## Screening crystals of two elements for a chosen longitudinal speed of sound

Our goal is a crystal with a longitudinal speed of sound of 5.65 km/s, allowing 0.09 km/s either way. There are 11 crystals of two elements to choose from, and each calculation, done with BEEF-vdW in VASP 6.6.1, covers one of them. The table below lists the volume per atom of each candidate, known from earlier calculations.

| candidate | structure | volume per atom (Å³) |
|---|---|---|
| In2Rh | antifluorite | 22.3 |
| Ti3Cu | Pm-3n | 15.7 |
| CrNi4 | I4/m | 11.0 |
| PtS | rock salt | 16.4 |
| Hf3Pd5 | P4/mmm | 17.7 |
| SiO2 | I-42d | 15.1 |
| VMo | CsCl type | 14.5 |
| TaPt | P4/mmm | 16.6 |
| TaPd | P4/mmm | 16.6 |
| TaRh | P4/mmm | 16.0 |
| In2Co | P4/mmm | 20.2 |

Earlier results for crystals of two elements show that those with a larger volume per atom mostly have a lower longitudinal speed of sound. We use this to guide the choice. The first candidate is CrNi4. Its longitudinal speed of sound comes out as 6.23 km/s. Since the result exceeds the target, the next candidate has a larger volume per atom. This is VMo (14.5 Å³), which gives 6.14 km/s. Too high a result points to a larger volume per atom, and TaRh, at 16.0 Å³, is calculated next, yielding 4.85 km/s. From the last two results, a straight line points to a volume per atom of about 15.1 Å³. Among those left, SiO2 is closest with 15.1 Å³. The calculation gives 5.66 km/s. The result is close enough, so the search can stop here with this crystal.